For AlGaIn4N6 (Cm), the strain along [001] under uniaxial stress is sought at which the transverse strain equals −0.7 % within a tolerance of 0.1 %. The calculations use PET-OMAD-S in UPET 0.3.1. At settings other than -2, -1, +1 and +2 %, no runs could be done.

The search begins at −1 %, where the result is 0.3 %.
The current result is too high, and a crystal that is stretched in one direction usually shrinks across it. This fixes the side on which the next setting is chosen. At +1 % the calculation gives −0.3 %.
A straight line through the last two runs reaches the target at about +2.3 %. The nearest available setting is +2 %, which gives −0.7 %.
This lies within the tolerance, and the search ends after three runs.

All runs of this section are collected in the following table in chronological order.

\begin{tabular}{lr}
\hline
strain (\%) & transverse strain (\%) \\
\hline
-1 & 0.3 \\
1 & -0.3 \\
2 & -0.7 \\
\hline
\end{tabular}